The search covers 13 crystals of three elements. Band gap is calculated successively with WC in GPAW 26.7.0 until a value within 0.10 eV of 2.15 eV is found. Structure relaxation was carried out with PBE prior to the calculations reported here.

Each candidate is listed with its known mean atomic mass.

| candidate | mean atomic mass (u) |
|---|---|
| SrRuO3 (P4/mmm) | 47 |
| Ga4InP5 (Imm2) | 55 |
| Hf3VO8 (Cm) | 60 |
| CaMgH4 (P2_1/m) | 11 |
| GePb3C6 (Cm) | 77 |
| Fe3Se2S (P-3m1) | 60 |
| Al4CoRh (R-3m) | 45 |
| TaNO (P2_1/c) | 70 |
| AlInAs2 (R3m) | 73 |
| Hf2Ge3Sn (I-4m2) | 116 |
| SiGeO4 (R-3m) | 27 |
| SiPbC2 (P3m1) | 65 |
| Si2GeO6 (C2/c) | 25 |

Trend used for selection, valid for crystals of three elements: a higher mean atomic mass usually goes with a smaller band gap, according to earlier results.

Candidate 1: SrRuO3, result 0.00 eV.

The result falls short of the target. The next choice, CaMgH4, has a lower mean atomic mass of 11 u and gives 2.21 eV.

This crystal is the one that was looked for.